### The pressure at which CdF2 (fluorite) reaches a target band gap

We look for the pressure at which the band gap of CdF2 (fluorite) reaches 5.641 eV within 0.010 eV, and answer this with G0W0@PBE calculations in ABINIT 10.8.3. The crystal structures come from an earlier relaxation with r2SCAN. The available settings are 0, 1.5, 3 and 4.5 GPa, and no others.

At 0 GPa, the first run yields 5.566 eV. A first result below the target at the outermost setting leaves only one direction open. The search therefore turns to 3 GPa and finds 5.696 eV. From a linear estimate through the last two runs, the target lies at about 1.7 GPa. The closest setting we can use is 1.5 GPa, which gives 5.634 eV. The value falls within the tolerance, and the search concludes here.